The question was at which biaxial strain in the (010) plane the strain normal to the plane of TaFePb2O6 (Pmm2) reached 1.13 %, within 0.20 %. It was answered with PET-OMat-S calculations in UPET 0.3.1. Runs were available for -2, -1, +1 and +2 %, and only for these.

At +2 %, the starting point, the result was -1.52 %. The result up to this point was too low, and a crystal that is stretched in a plane usually gets thinner across it. The search accordingly moved to +1 %, where the value was -0.79 %. A linear estimate from the last two runs put the target at about -1.6 %. The run was made at -2 %, the closest setting available, and gave 1.55 %. From the last two runs, a linear estimate placed the target near -1.5 %. Since -1 % was the closest available setting, it was used, giving 0.76 %. Between the neighbouring settings -2 % and -1 %, the results bracketed the target of 1.13 %, yet neither lay within the tolerance. The nearer of the two was -1 %, at 0.76 %. Interpolating in a straight line gave about -1.5 % for the target.